Among 13 crystals that contain oxygen, we look for one whose band gap equals 1.886 eV to within 0.200 eV. The band gap is calculated with PBE+D3(BJ) in VASP, one candidate after another. Before these calculations were made, the crystal structures had been relaxed with a different method, PBE. We already know the mean atomic mass of all the candidates, and it is given in the following table.

```json
[
  {"candidate": "SnSiO4 (I4_1/amd)", "mean atomic mass (u)": 35},
  {"candidate": "SrCaLi8B4O12 (P2/m)", "mean atomic mass (u)": 16},
  {"candidate": "SnSiO4 (C222_1)", "mean atomic mass (u)": 35},
  {"candidate": "Al2O3 (R-3c)", "mean atomic mass (u)": 20},
  {"candidate": "Cd2SiGeO6 (R3)", "mean atomic mass (u)": 42},
  {"candidate": "ZnSnO3 (R-3)", "mean atomic mass (u)": 46},
  {"candidate": "SiGeO4 (C222_1)", "mean atomic mass (u)": 27},
  {"candidate": "MgZnIn4O8 (F-43m)", "mean atomic mass (u)": 48},
  {"candidate": "LaLuAl2O6 (Imm2)", "mean atomic mass (u)": 46},
  {"candidate": "InCuO2 (R-3m)", "mean atomic mass (u)": 53},
  {"candidate": "SiO2 (P4_12_12)", "mean atomic mass (u)": 20},
  {"candidate": "InCu3O2 (R-3m)", "mean atomic mass (u)": 56},
  {"candidate": "AlBiO4 (P3_221)", "mean atomic mass (u)": 50}
]
```

For crystals that contain oxygen, earlier results suggest that the mean atomic mass and the band gap tend to move in opposite directions: a higher mean atomic mass mostly comes with a smaller band gap. This helps us choose among the candidates.

The search opens with SrCaLi8B4O12, whose calculated band gap is 4.585 eV.

As the last result is too high, we pick SnSiO4 (C222_1), whose mean atomic mass of 35 u is higher, and find 2.958 eV.

A straight line through the last two results puts the target at a mean atomic mass of about 48 u. Of the crystals left, MgZnIn4O8 comes nearest, with 48 u, and it gives 1.508 eV.

As the last result is too low, we pick ZnSnO3, whose mean atomic mass of 46 u is lower, and find 1.350 eV.

Contrary to the rule of thumb, ZnSnO3 took us further from the target, which shows that the mean atomic mass does not decide everything. The search goes on. To raise the result, a candidate with a lower mean atomic mass is selected: Cd2SiGeO6 (42 u), giving 1.814 eV.

Since this is within the tolerance of the target, this crystal is the one we were looking for.